Matching a target ionisation energy within a set of films with (110) faces

A search is made among 13 films with (110) faces for an ionisation energy of 4.259 eV, within 0.060 eV. One candidate at a time is calculated, with PBEsol in GPAW 26.7.0. Structures were relaxed beforehand with PBE, not with the method used here.

The candidates and their band gap, taken from earlier calculations:

| candidate | crystal structure | film | band gap (eV) |
|---|---|---|---|
| In2BiSb(110) | – | 9 Å, Bi at the surface | 0.50 |
| InCuTe2(110) | I-42d | 6.7 Å | 0.50 |
| CdO(110) | zinc blende | 9.1 Å | 0.56 |
| InAs(110) | zinc blende | 13.1 Å | 0.46 |
| LiCdAs(110) | half-Heusler | 11.2 Å | 0.36 |
| LiSi2N3(110) | Cmc2_1 | 9.2 Å | 3.61 |
| SiS2(110) | I-42d | 14.0 Å | 2.45 |
| InCuSe2(110) | I-42d | 4.2 Å | 1.21 |
| Pb3SeS2(110) | I4/mmm | 9.1 Å | 0.83 |
| YScInN3(110) | I4mm | 4.7 Å | 0.49 |
| AlSb(110) | zinc blende | 19.8 Å | 0.65 |
| CaHF(110) | half-Heusler | 7.7 Å | 4.17 |
| MgO(110) | rock salt | 10.5 Å | 2.00 |

Among films with (110) faces, a larger band gap has mostly gone with a higher ionisation energy in earlier results. The choice is guided by this. The first candidate is YScInN3(110), with an ionisation energy of 3.692 eV. The result is too low, so a crystal with a larger band gap is taken next: InCuSe2(110), with 1.21 eV. It gives 5.354 eV. To bring the result down, In2BiSb(110) is calculated next, with a smaller band gap of 0.50 eV. It gives 4.249 eV. This crystal matches the target, so the search is stopped. Total: three runs.